The question was at which biaxial strain in the (001) plane the density of CoNi4Si10 (Immm) reaches 5.09 g/cm³, within 0.01 g/cm³. We answered it with PBEsol calculations in VASP. Calculations could be set up at -2.4, -1.2, 0, +1.2 and +2.4 % and at no other settings.

The first run, at 0 %, gave 4.95 g/cm³. Because stretching a crystal usually lowers its density and the last result was too low, the next setting followed directly: −1.2 %. Its run gave 5.02 g/cm³. A straight line through the last two runs reached the target at about −2.4 %. The nearest available setting was −2.4 %, which gave 5.09 g/cm³. With that, the target was met and the search was closed.